The question is which of 17 crystals that contain aluminium has a density of states near the Fermi level of 0.592 states/eV per atom, within 0.030 states/eV per atom. The density of states near the Fermi level is calculated with rVV10 in the unnamed code, one candidate at a time. Values of the mean nearest-neighbour distance from earlier calculations are available for all candidates and are given in the table.

\begin{tabular}{lr}
\hline
candidate & mean nearest-neighbour distance (Å) \\
\hline
Zr2AlRh4Sb (R-3m) & 2.681 \\
AlNiCu2 (F-43m) & 2.513 \\
Al2B2SbN3 (P-6m2) & 2.199 \\
AlBSbN (P3m1) & 2.029 \\
Al2Ni (CdI2 type) & 2.487 \\
AlGaSbN (P3m1) & 2.132 \\
AlBP2 (P3m1) & 2.126 \\
AlAuCl4 (R-3m) & 2.619 \\
Al2Co (CdI2 type) & 2.466 \\
Al2CoAg (P4/mmm) & 2.577 \\
AlBAs2 (P3m1) & 2.242 \\
AlBCS (P3m1) & 1.993 \\
Zr2AlRh4Pb (R-3m) & 2.680 \\
AlB3As2N2 (Pmm2) & 1.639 \\
AlBTeC (P3m1) & 2.198 \\
AlAuBr4 (R-3m) & 2.771 \\
Al2Ge2S5 (P-3m1) & 2.545 \\
\hline
\end{tabular}

The choice was guided by earlier results for crystals that contain aluminium, in which a larger mean nearest-neighbour distance usually accompanied a higher density of states near the Fermi level.

For AlBP2, the first crystal calculated, the density of states near the Fermi level is 0.297 states/eV per atom. This is too low, so a crystal with a larger mean nearest-neighbour distance is taken next: Al2Co, with a mean nearest-neighbour distance of 2.466 Å. It gives 0.603 states/eV per atom. Its result meets the target of 0.592 states/eV per atom within the tolerance, which identifies it as the crystal sought.